Finding the strain along [0001] under uniaxial stress that gives InSe (P-6m2) a target band gap

For InSe (P-6m2), we search for the strain along [0001] under uniaxial stress that gives a band gap of 1.006 eV within 0.009 eV, using r2SCAN+D3(BJ) in the unnamed code. Runs exist only at the following settings: 0, +0.8, +1.6 and +2.4 %.

The first run, at 0 %, gives 0.830 eV.

A value that is too low at the outermost setting leaves only one direction open. The search therefore tries +1.6 % next and obtains 0.949 eV.

The last two runs, joined by a straight line, point to about +2.37 %. The closest available setting, +2.4 %, gives 1.005 eV.

That matches the target of 1.006 eV within the tolerance, and the search ends after three runs.